The task is to find one of 10 crystals of space group I4/mmm that contain gold whose mean nearest-neighbour distance is 2.5193 Å, within 0.0100 Å. The mean nearest-neighbour distance is obtained from calculations with SevenNet-0 in SevenNet, made for a single candidate at a time. The table below lists the mean atomic mass, already known, for each of the candidates.

```
candidate  mean atomic mass (u)
InAu3Bi2                 187.28
NiAuSn                   124.79
Ni5Au3                   110.55
Zr2Au                    126.47
Nb2Au3                   155.34
Co2Au                    104.95
HfAu2                    190.81
ZrAu2                    161.72
Ag5Au4                   147.47
CeAu2Si2                 118.05
```

For crystals of space group I4/mmm that contain gold, earlier results suggest a simple guide: a higher mean atomic mass usually comes with a larger mean nearest-neighbour distance. The choice of candidates follows this rule. We begin with Zr2Au, for which the calculation gives 3.0094 Å. The value is above the target, and the next candidate is therefore Co2Au, whose mean atomic mass of 104.95 u is lower. Its result is 2.5135 Å. With this value inside the tolerance, the crystal in question has been found.